## A set band gap sought among crystals that contain lithium

Goal: among 14 crystals that contain lithium, a crystal with a band gap of 3.49 eV (within 0.20 eV). Each candidate was run singly with PBE in CP2K 2026.2. The crystal structures had been relaxed with PBEsol before these calculations.

Candidates, with their mean atomic mass already known:

```
candidate   structure  mean atomic mass (u)
Li8HfO6           R-3                    22
Li2CdAg         F-43m                    59
LiWO2            R-3m                    56
Li2Sb          P4/nmm                    45
Li2NbSbO6         R-3                    32
CsLi2CuS2       P-6m2                    46
LiPN2           I-42d                    16
Li5SbO          F-43m                    25
Li2MgMn3O8       R-3m                    24
Na3LiF4         Pm-3m                    19
Li2TaNbSe6         R3                    76
Li2TaNbO6        C2/m                    38
Na2LiScF6       Fm-3m                    21
Li2MoGeS6          R3                    37
```

Guide for the choice: in earlier results for crystals that contain lithium, those with a higher mean atomic mass mostly had a smaller band gap. Run 1 was on Na3LiF4. The band gap came to 6.67 eV. Too high, so a crystal with a higher mean atomic mass was taken next: Li2TaNbO6 (mean atomic mass 38 u). It gave 3.77 eV. Result too high. Moved to a higher mean atomic mass with Li2Sb (45 u): 0.00 eV. The search ended without a match. The results so far and the rule guiding the search indicated that the wanted crystal should have a mean atomic mass between 38 u and 45 u, but none of the untried candidates fell in that range. The closest result was that of Li2TaNbO6, at 3.77 eV.